The goal is a minimum direct gap of 2.19 eV for BaSrZrTiO6 (F-43m), with a tolerance of 0.01 eV. We vary the strain along [001] under uniaxial stress and calculate each case with rev-vdW-DF2 in CP2K. Only a fixed set of settings can be run: 0, +1.5, +3 and +4.5 %.

The first run, at 0 %, gives 2.31 eV. The first setting tried was the outermost one available. The value it produced was too high. Only one direction is left open. The next run uses +3 % and returns 2.20 eV. We are now within the tolerance, and the search is complete.